Goal: an in-plane Young's modulus of 113 N/m, within 2 N/m. Candidates: 12 sheets that contain tungsten. Method: GFN1-xTB in tblite, one candidate per run. Each candidate has a known mean nearest-neighbour distance from earlier calculations. See the table.

\begin{tabular}{lr}
\hline
candidate & mean nearest-neighbour distance (Å) \\
\hline
WMoS4 & 2.4237 \\
NbWS4 & 2.4200 \\
W2SeS3 & 2.4311 \\
ZrWSe4 & 2.5821 \\
WMoSe4 & 2.5331 \\
ZrW2MoSe8 & 2.5593 \\
WMoSeS3 & 2.4397 \\
W2Se3S & 2.4701 \\
NbWSeS3 & 2.4209 \\
WSe2 & 2.5234 \\
NbWSe4 & 2.5122 \\
WS2 & 2.4173 \\
\hline
\end{tabular}

The rule for sheets that contain tungsten is simple. A larger mean nearest-neighbour distance mostly comes with a lower in-plane Young's modulus. So mean nearest-neighbour distance guides the search. The first candidate is ZrWSe4. Its in-plane Young's modulus comes out as 56 N/m. Too low. Next is NbWSeS3, whose mean nearest-neighbour distance is smaller (2.4209 Å). The result is 69 N/m. That is too low. So a crystal with a smaller mean nearest-neighbour distance is next: WS2, with 2.4173 Å. It gives 113 N/m. This is the crystal we were looking for.